The task is to find the share of Pd replaced by Pt at which the volume per atom of Pd (fcc) reaches 15.21 Å³, within 0.02 Å³. Calculations with r2SCAN in VASP 6.6.1 answer this. Calculations are available only at 0, 25, 50, 75 and 100 %.

Run 1 is at 25 % and gives 15.01 Å³. The value so far is below the target. The direction of change is not yet known. A second run at 50 % gives 15.09 Å³.

The change was in the right direction but too small. So the search moves on to 75 %. The value there is 15.21 Å³. This is within the tolerance. The search ends here.

The following table repeats the runs from the text. Their order matches the order in which they were made.

```
share replaced (%),volume per atom (Å³)
25,15.01
50,15.09
75,15.21
```